# Target density of GaInAsN (P3m1) reached through the biaxial strain in the (0001) plane

The aim is a density of 6.024 g/cm³ for GaInAsN (P3m1), within 0.010 g/cm³. The biaxial strain in the (0001) plane required is searched for with PBEsol in VASP. Calculations are available for -1, 0, +1 and +2 % only.

The search is started at +1 %, which gives 5.941 g/cm³. It is known that stretching a crystal usually lowers its density. As the current value is too low, 0 % is run next and gives 6.023 g/cm³. The target of 6.024 g/cm³ is met within the tolerance, and the search is stopped.